Adjusting the pressure to obtain a given maximum atomic spin moment in ReWSe2S2 (P-6m2)

I looked for the pressure at which the maximum atomic spin moment of ReWSe2S2 (P-6m2) reaches 0.162 μB, within 0.010 μB, by calculating it with LDA in SIESTA. Only 0, 2, 4 and 6 GPa can be used as settings.

A first run at 0 GPa results in 0.227 μB. First run: an extreme setting, and the value is too high. There is nothing further out in that direction, so the search moves the other way. 4 GPa gives 0.157 μB. This meets the target: at 4 GPa, the value is 0.157 μB. An interpolation between the runs places exactly 0.162 μB at about 3.71 GPa.